Target: a mean nearest-neighbour distance of 2.224 Å for Re3B (Cmcm), with a tolerance of 0.001 Å. The setting to vary is the strain along [100] under uniaxial stress, and the calculations use r2SCAN in the unnamed plane-wave code. Only the settings -1, 0, +1 and +2 % are available, so the search is limited to these values.

Run one is at +1 %. It gives 2.230 Å.

So far the result is too high. We know that stretching a crystal usually moves its atoms apart, so the next run uses -1 %. It gives 2.219 Å.

From the last two runs, a linear estimate points to -0.1 %. Rounding to the nearest available setting, we run at 0 % and obtain 2.224 Å.

This is within the tolerance, so the search ends here.